The aim was a density of states near the Fermi level of 0.348 states/eV per atom for TiNbN2 (P4/mmm), to within 0.006 states/eV per atom, by adjusting the share of N replaced by C. The calculations used PBEsol in GPAW 26.7.0. The available settings are limited to 0, 25, 50, 75 and 100 %, so the answer has to be taken from among these.

At 25 %, the calculation gives 0.404 states/eV per atom. The value is above the target. Since one point does not indicate the direction, I tried 75 % next, which gave 0.331 states/eV per atom. The results at 25 % and 75 % are on either side of the target. A run at 50 %, in between, gave 0.345 states/eV per atom. This meets the target within the tolerance. The search is complete after three runs. By interpolating the calculated results, the setting for exactly 0.348 states/eV per atom comes out at approximately 48.7 %.